### Looking through crystals of space group Cm for a crystal with a given maximum zone-centre phonon frequency without LO shift

We search 12 crystals of space group Cm for one with a maximum zone-centre phonon frequency without LO shift of 291 cm⁻¹ to within 20 cm⁻¹, running PET-OMAD-S calculations in UPET one candidate at a time.

Earlier work has given us the bulk modulus for all candidates, shown in the following table.

| candidate | bulk modulus (GPa) |
|---|---|
| Au2HgSnSe3S | 34 |
| Al6SbAs3P2 | 68 |
| YGa4InN6 | 152 |
| CdHg2Se3 | 50 |
| TaVWP3 | 205 |
| Al5InP6 | 79 |
| In6SbAs3P2 | 54 |
| In2Sb2Te5Se | 35 |
| Nb3AsP2 | 170 |
| In5AsP2N2 | 80 |
| AlGa5N6 | 185 |
| Sc2Al3Ga2N7 | 216 |

We let earlier results for crystals of space group Cm guide the choice. In those, the ones with a higher bulk modulus mostly have a higher maximum zone-centre phonon frequency without LO shift.

The first candidate is CdHg2Se3, with a maximum zone-centre phonon frequency without LO shift of 187 cm⁻¹. With the result below the target, the next choice is In5AsP2N2, which has a higher bulk modulus of 80 GPa. Its result is 524 cm⁻¹. A linear estimate from the last two results points to a bulk modulus near 59 GPa. Among those left, In6SbAs3P2 is closest with 54 GPa, and its result is 307 cm⁻¹. This is close enough, so the search ends with this crystal after three runs.